Among 11 crystals of space group P-3m1, we are looking for an elastic constant C33 of 236.5 GPa, within 10.0 GPa, calculating one candidate after another with SevenNet-l3i5 in SevenNet.

For each candidate, the mean nearest-neighbour distance is known from calculations done before. The values are:

\begin{tabular}{lr}
\hline
candidate & mean nearest-neighbour distance (Å) \\
\hline
SrHfI2 & 3.14 \\
Cr3NiAs4 & 2.49 \\
Ca2ZrVS6 & 2.49 \\
MnNi9Pt2 & 2.54 \\
GaInCu2O4 & 1.92 \\
Zr2RuN3 & 2.25 \\
ScAl2InO6 & 1.94 \\
Mn2CoO3 & 2.20 \\
Rb2ZnCoCl6 & 2.68 \\
Fe3Co2Ni & 2.40 \\
LaLuAl2O6 & 1.95 \\
\hline
\end{tabular}

In earlier results for crystals of space group P-3m1, those with a larger mean nearest-neighbour distance have tended to show a lower elastic constant C33, and we use that to choose the next candidate.

We began with SrHfI2, whose elastic constant C33 comes out at 75.4 GPa. The value is too low, so we went for Rb2ZnCoCl6, which has a smaller mean nearest-neighbour distance of 2.68 Å. It gives 43.9 GPa. With Rb2ZnCoCl6, the value went the wrong way. So the mean nearest-neighbour distance is only part of the picture, and we continue. Since we fell short, the next candidate is LaLuAl2O6, whose mean nearest-neighbour distance is smaller at 1.95 Å. It comes out at 263.3 GPa. To bring the value down to the target, we chose a crystal with a larger mean nearest-neighbour distance, namely Mn2CoO3 at 2.20 Å. The result is 236.7 GPa. This crystal meets the target of 236.5 GPa, which completes the search.